Sought: the biaxial strain in the (0001) plane at which Si7SnC8 (P3m1) has a mean nearest-neighbour distance of 1.8989 Å, within 0.0010 Å. Calculations with PBEsol in the unnamed code. Of all settings, only -2.4, -1.2, 0, +1.2 and +2.4 % can be used for runs.

At 0 % the value is 1.8954 Å. Current value: too low. Because stretching a crystal usually moves its atoms apart, the search moves to +2.4 % and obtains 1.9025 Å. A straight line through the last two results points to about +1.2 %. The nearest setting, +1.2 %, gives 1.8992 Å. The search is complete after three runs, as this result lies within tolerance.